## Finding the pressure at which AlNi (CsCl type) reaches a given mean nearest-neighbour distance

The task is to find the pressure at which AlNi (CsCl type) has a mean nearest-neighbour distance of 2.4189 Å, within 0.0020 Å. For this, calculations are made with SCAN in VASP 6.6.1. For this question, the settings at which runs can be carried out are 0, 4, 8 and 12 GPa, and no others.

To begin with, a calculation is made at 0 GPa. It gives 2.4652 Å.
So far the result is too high. It is known that pressure usually brings the atoms closer together. Accordingly, 4 GPa is tried next, and 2.4487 Å is obtained.
The next setting is found with a straight line through the last two runs, which meets the target at about 11.2 GPa. At 12 GPa, the nearest setting available, a value of 2.4196 Å is obtained.
The required accuracy has been reached, and the search is finished with three runs.